### Screening films with (11-20) faces for a target net spin moment per atom

Using VASP and LDA, the net spin moment per atom of 8 films with (11-20) faces is calculated candidate by candidate until one reaches 0.62 μB within 0.03 μB.

From earlier calculations we already have the mean nearest-neighbour distance for every candidate:

```
candidate,crystal structure,film,mean nearest-neighbour distance (Å)
CoAg(11-20),WC type,5.3 Å,2.369
CrCuSe2(11-20),R3m,3.6 Å,2.327
NiPt(11-20),R-3m,9.3 Å,2.506
MnSiSb2(11-20),P3m1,5.9 Å,2.402
NaFeO2(11-20),R-3m,8.6 Å,1.954
LaNdO3(11-20),P3m1,3.8 Å,2.184
MnTe(11-20),NiAs type,6.1 Å,2.536
NaSmS2(11-20),R-3m,4.0 Å,2.613
```

Earlier results for films with (11-20) faces show that those with a larger mean nearest-neighbour distance mostly have a larger net spin moment per atom. This guides the choice of the next candidate.

A first calculation on NaSmS2(11-20) returns 1.25 μB. Too high, then. Next is CrCuSe2(11-20), whose mean nearest-neighbour distance of 2.327 Å is smaller, and it yields 0.75 μB. From a linear estimate, the target corresponds to a mean nearest-neighbour distance near 2.253 Å. The closest remaining crystal is LaNdO3(11-20), at 2.184 Å, and its result is 0.60 μB. Here we have found the crystal in question, and no further run is needed.